The question here is which of 13 tin-doped crystals has a change in volume per atom of 2.911 %, within 0.200 %. The change in volume per atom is calculated for one candidate at a time with rev-vdW-DF2 in VASP. The table below lists the distance to the site's neighbours of each candidate, as known from earlier calculations.

```
candidate     crystal structure                      defect  mean distance to neighbours (Å)
AgBiSCl2                   Cmcm  Sn-doped, cell of 30 atoms                           3.0041
TiSe2                 CdI2 type  Sn-doped, cell of 27 atoms                           2.7057
Zr2HfSe6                  P-31m  Sn-doped, cell of 27 atoms                           2.7518
PtSeS                      P3m1  Sn-doped, cell of 27 atoms                           2.6219
ScAlSe3                    P3m1  Sn-doped, cell of 35 atoms                           2.7314
Ge2SeS                   Pmn2_1  Sn-doped, cell of 32 atoms                           2.6755
PtSe2                 CdI2 type  Sn-doped, cell of 27 atoms                           2.6837
Ge2Sb4Te5Se3                 Pm  Sn-doped, cell of 28 atoms                           3.0295
Sb2Te2Se                    R3m  Sn-doped, cell of 35 atoms                           3.0473
GeSb2Te2Se2                 R3m  Sn-doped, cell of 28 atoms                           3.0303
GaSe                      P-6m2  Sn-doped, cell of 32 atoms                           2.7023
FeClO                      P2/c  Sn-doped, cell of 36 atoms                           2.0351
Mo4Te7S                    P3m1  Sn-doped, cell of 36 atoms                           2.8682
```

Among tin-doped crystals, earlier results show that those with a larger distance to the site's neighbours mostly have a smaller change in volume per atom. This guides the choice of the next candidate.

Beginning with Sn-doped Ge2Sb4Te5Se3, the workflow obtains a change in volume per atom of −0.690 %. Since the result lies below the target, a crystal with a smaller distance to the site's neighbours is taken next: Sn-doped PtSeS, at 2.6219 Å, which gives 6.544 %. Following a straight line through the previous two results, the target should lie at a distance to the site's neighbours near 2.8266 Å. Of the crystals not yet calculated, Sn-doped Mo4Te7S (2.8682 Å) is closest, giving 2.877 %. This crystal is therefore the one the search was looking for, and the search ends after three runs.